To find a crystal among 11 crystals that contain aluminium with a bulk modulus of 70 GPa to within 5 GPa, sequential SevenNet-0 calculations were carried out in SevenNet.

For each candidate, the formation energy had been obtained in earlier calculations. These values are shown below.

```json
[
  {"candidate": "Zn2Al5 (C2/m)", "formation energy (eV/atom)": 0.0076},
  {"candidate": "Al4InN5 (R3m)", "formation energy (eV/atom)": -1.0591},
  {"candidate": "Sc2AlGaN4 (Cm)", "formation energy (eV/atom)": -1.2689},
  {"candidate": "NbMnAlCo (F-43m)", "formation energy (eV/atom)": -0.3887},
  {"candidate": "AlGa3Cd4As4S4 (R3m)", "formation energy (eV/atom)": -0.5121},
  {"candidate": "Al2CoRh (P4/mmm)", "formation energy (eV/atom)": -0.8634},
  {"candidate": "AlCuAg (P3m1)", "formation energy (eV/atom)": -0.0598},
  {"candidate": "AlGaCu2O4 (Imm2)", "formation energy (eV/atom)": -1.7290},
  {"candidate": "Al2GaInO6 (Pm)", "formation energy (eV/atom)": -2.3036},
  {"candidate": "Y2Sc6AlInN10 (Pm)", "formation energy (eV/atom)": -1.5667},
  {"candidate": "Al4BSbAs4 (Imm2)", "formation energy (eV/atom)": -0.2607}
]
```

Candidates were chosen according to earlier findings for crystals that contain aluminium, in which a higher formation energy mostly accompanied a lower bulk modulus.

First, 188 GPa was obtained for NbMnAlCo.

The value lay above the target, and the search moved to a higher formation energy. The candidate Zn2Al5, with a formation energy of 0.0076 eV/atom, gave 68 GPa.

The result met the target of 70 GPa within the tolerance, and this crystal was taken as the one sought.